Here we search 8 crystals of space group P3m1 for one whose bulk modulus comes to 117 GPa within 10 GPa. Calculations with PET-OMat-S in UPET 0.3.1 are run for one candidate at a time.

The table below lists the mean nearest-neighbour distance for each candidate, taken from earlier calculations.

```
candidate	mean nearest-neighbour distance (Å)
GaIn2As2N	2.322
AlGaIn4Sb6	2.782
Cd4Hg2Se5S	2.663
HfWCN	2.218
Mg3Zn2CdTe6	2.753
ZrCr3CN3	2.064
CaAl2SiPb	2.684
ZrTiWN3	2.176
```

A useful guide here comes from earlier results for crystals of space group P3m1. In these, a larger mean nearest-neighbour distance is mostly found together with a lower bulk modulus, and we chose candidates accordingly.

1. We begin the search with Cd4Hg2Se5S and obtain a bulk modulus of 45 GPa.
2. The result is below the target. Following the rule of thumb, we turn to a smaller mean nearest-neighbour distance and try HfWCN (2.218 Å), which gives 299 GPa.
3. The result is above the target. Following the rule of thumb, we turn to a larger mean nearest-neighbour distance and try GaIn2As2N (2.322 Å), which gives 63 GPa.

At this point the search comes to an end. The rule and the results so far call for a mean nearest-neighbour distance between 2.218 Å and 2.322 Å, but every candidate still untried lies outside that range. The closest value obtained was 63 GPa, for GaIn2As2N.